The goal is to find, among 15 crystals that contain antimony, one with a mean nearest-neighbour distance of 2.9172 Å ± 0.0200 Å. Each candidate is calculated with r2SCAN in the unnamed plane-wave code. Known values of the mean atomic mass for the candidates:

```
candidate,mean atomic mass (u)
AlGa3Sb2As2 (Cm),78.69
GeSb2Te4 (R-3m),118.08
Ga4Sb3P (P-43m),84.39
LiAu2Sb2 (I4/mmm),128.88
AlGa2In2Sb5 (I-4m2),100.49
InCuAuSb (P3m1),124.27
FeSbO4 (Cmmm),40.27
InAlSb2 (R3m),96.33
La2AgAuSb4 (P-4m2),133.71
Al2In2SbAs5 (R3m),78.00
Ni2SbAs (P-6m2),78.52
Li8Ag4Bi3Sb (P-43m),77.23
ZnSnSbP (I2_12_12_1),84.21
Mo2SbAs (P-6m2),97.15
SnBiSbTe4 (P2),137.12
```

Earlier results for crystals that contain antimony show that those with a higher mean atomic mass mostly have a larger mean nearest-neighbour distance. This guides the choice of the next candidate. The search begins with Mo2SbAs, whose mean nearest-neighbour distance is 2.6006 Å. That is too low, so a crystal with a higher mean atomic mass comes next: InCuAuSb, with a mean atomic mass of 124.27 u. It gives 2.6812 Å. The value falls short. SnBiSbTe4, with a higher mean atomic mass of 137.12 u, is tried next and gives 2.9301 Å. The search therefore ends here, with this crystal as the one sought.